# Dependence of the volume per atom of W2As3 (C2/m) on strain along [100] under uniaxial stress

The target is a volume per atom of 17.83 Å³ for W2As3 (C2/m), within 0.01 Å³. The corresponding strain along [100] under uniaxial stress is located by a sequence of PET-OMat-S calculations in UPET 0.3.1. Calculations can be carried out only at -0.8, 0, +0.8 and +1.6 %.

A first calculation at 0 % gives 17.78 Å³. The current value is too low. It is known that stretching a crystal usually gives it more volume. The search therefore moves to +1.6 %, which yields 17.88 Å³. A linear estimate from the last two runs gives about +0.80 %. Since +0.8 % is the nearest available setting, it is used next, yielding 17.83 Å³. This value meets the target of 17.83 Å³ within the tolerance, and no further run is needed.